### Finding a target minimum direct gap for MgZnCdO3 (P3m1) by varying the thickness of a film with (11-20) faces

We want to find the thickness of a film with (11-20) faces at which MgZnCdO3 (P3m1) has a minimum direct gap of 1.64 eV, allowing 0.02 eV either way. Each run is a calculation with PBEsol in VASP. Runs are available at 5, 6.6, 8.3 and 10 Å and at no other settings.

Starting at 8.3 Å, the calculation returns 1.28 eV. We are below the target, so we need a second point to see the trend. At 10 Å we get 1.18 eV. That was the wrong direction. Turning around, we try 6.6 Å and get 1.44 eV. Since the last step helped but fell short, the next run is at 5 Å, further along. It gives 1.64 eV. That is within the tolerance, and no further runs are needed.

It helps to collect all the runs in one place, so the table below gives them in the order they were made.

| thickness (Å) | minimum direct gap (eV) |
|---|---|
| 8.3 | 1.28 |
| 10 | 1.18 |
| 6.6 | 1.44 |
| 5 | 1.64 |